To find which of 11 crystals that contain manganese has a longitudinal speed of sound within 0.09 km/s of 5.11 km/s, I calculated the candidates in turn with PET-OMat-S, using UPET 0.3.1. Earlier calculations give the mean nearest-neighbour distance for each candidate, as follows:

\begin{tabular}{lr}
\hline
candidate & mean nearest-neighbour distance (Å) \\
\hline
Mn2CoCuGeSn (P-6m2) & 2.485 \\
MnFeTe2 (P-3m1) & 2.650 \\
YMnAl (P4/nmm) & 2.693 \\
TiVMnRu (P4mm) & 2.553 \\
V2MnCoSb2 (R3m) & 2.477 \\
Mn2NiPd (I4/mmm) & 2.629 \\
MnFe4Ni3Pt2 (P4mm) & 2.551 \\
MnAlCo2 (Pm-3m) & 2.450 \\
NaMnFeO4 (Imma) & 1.996 \\
MnFe6Co (P4/mmm) & 2.449 \\
MnFe4Co3Pt2 (Pm) & 2.481 \\
\hline
\end{tabular}

Among crystals that contain manganese, a larger mean nearest-neighbour distance has mostly gone with a lower longitudinal speed of sound in earlier results. I let that steer which candidate to try.

I started with Mn2CoCuGeSn, whose longitudinal speed of sound came out at 4.28 km/s. That was too low. I tried MnFe6Co next, with a mean nearest-neighbour distance of 2.449 Å, which is smaller, and found 5.80 km/s. The result exceeded the target, and a candidate with a larger mean nearest-neighbour distance was chosen, MnFe4Co3Pt2 at 2.481 Å. This gave 4.99 km/s. As the last result was too low, the search moved to a smaller mean nearest-neighbour distance and took MnAlCo2 (2.450 Å), giving 6.59 km/s. That was too high. I tried V2MnCoSb2 next, with a mean nearest-neighbour distance of 2.477 Å, which is larger, and found 5.09 km/s. So this is the crystal I was looking for, and I stopped after five runs.